This entry seeks the pressure at which BaMoO3 (cubic perovskite) has a volume per atom of 12.755 Å³. A deviation of 0.020 Å³ is accepted. The runs use PET-MAD-S 1.6 in UPET 0.3.1. Only the settings 0, 2, 4 and 6 GPa are available for runs.

The first run, at 2 GPa, gives 13.034 Å³.

The result up to now is too high. The relevant fact is that pressure lowers the volume per atom. This points toward 4 GPa. At 4 GPa the value is 12.888 Å³.

By a linear estimate, the target lies near 5.8 GPa. The next run uses 6 GPa, which is nearest. It gives 12.750 Å³.

This is close enough to the target. No further runs are needed.